## Identifying, among crystals that contain cobalt, a crystal with the required volume per atom

Calculations with UPET 0.3.1, using PET-OMat-S, are performed candidate by candidate in order to find which of 12 crystals that contain cobalt has a volume per atom of 12.11 Å³, within 0.10 Å³.

The mean atomic mass is already known for every candidate and is listed in the following table.

\begin{tabular}{lrr}
\hline
candidate & structure & mean atomic mass (u) \\
\hline
Fe8Co5Pd3 & Cmm2 & 66 \\
Co4Ru2WMo & Amm2 & 90 \\
MgCoO2 & P4/mmm & 29 \\
Co7Ag2Sn3 & P3m1 & 82 \\
ZnCoF4 & Cmmm & 33 \\
CoNi3 & P4/mmm & 59 \\
HfCo6Ge6 & P6/mmm & 74 \\
Hf2CoNiSi2 & R3m & 88 \\
Al6CoPtRu4 & P4/mmm & 68 \\
CoNi2Cu2Pt & P3m1 & 83 \\
CoNi2PtMo4 & P4/mmm & 94 \\
AlCo3 & P-3m1 & 51 \\
\hline
\end{tabular}

Earlier results for crystals that contain cobalt show that those with a higher mean atomic mass mostly have a larger volume per atom, and this guides the choice of candidate. First in line is Co4Ru2WMo, with a calculated volume per atom of 12.45 Å³. This is too high, so a crystal with a lower mean atomic mass is taken next: CoNi2Cu2Pt, whose mean atomic mass is 83 u. It gives 12.19 Å³. This crystal therefore meets the requirement, and the search is complete.